## Finding the pressure that gives AlB2N3 (Cm) a chosen density

The aim is to find the pressure at which AlB2N3 (Cm) has a density of 2.846 g/cm³, within 0.010 g/cm³. The runs use rev-vdW-DF2 in VASP. Calculations are available only at 0, 1.5, 3 and 4.5 GPa.

A first calculation at 0 GPa yields 2.720 g/cm³. The last result was too low. In general, pressure raises the density. This led to 3 GPa as the next setting, with a result of 2.827 g/cm³. The direction was right, but the step was too short. A run at 4.5 GPa follows. The result is 2.879 g/cm³. Neither 3 GPa nor 4.5 GPa gives a result within the tolerance, although the target of 2.846 g/cm³ lies between them. They are neighbouring settings. The closer value, 2.827 g/cm³, belongs to 3 GPa. A straight line between the two results reaches the target at about 3.5 GPa.